This search targets an in-plane stress of -19.7 GPa (within 3.0 GPa) for NbVN2 (P-6) by varying the biaxial strain in the (0001) plane. All runs use PET-OMat-S in UPET. The settings available to me were -3, -1.5, +1.5 and +3 %, and I have no results in between.

A first calculation at +3 % results in 18.9 GPa. At this point my result was too high. It is known that more stretching needs more tensile stress, so the next setting I chose was -1.5 %, and it yielded -11.4 GPa.

A linear estimate from the last two points gives about -2.7 %. I therefore run at -3 %, the nearest available setting, and get -24.4 GPa. I could not find a setting that reaches -19.7 GPa within the tolerance. The neighbouring settings -3 % and -1.5 % bracket the target, yet both miss it. I report -3 % as the closest, at -24.4 GPa, and a straight line between the two results crosses the target at roughly -2.5 %.